# Finding the biaxial strain in the (001) plane at which Si (diamond) reaches a chosen density

For Si (diamond), the question is what biaxial strain in the (001) plane gives a density of 2.224 g/cm³, within 0.004 g/cm³. Runs at different settings were calculated in ABINIT with PBE. No settings other than 0, +1, +2 and +3 % can be used in the calculations.

A first run is made at 0 %, and it gives 2.280 g/cm³. At this stage the value is too high. Since stretching a crystal usually lowers its density, the search moved to +1 %, and the calculation there gave 2.252 g/cm³.

The last two results suggest, using a straight line, that the target lies at about +2.0 %. The run at +2 %, the nearest available setting, gives 2.225 g/cm³. This is within the tolerance of the target, so the search ends here.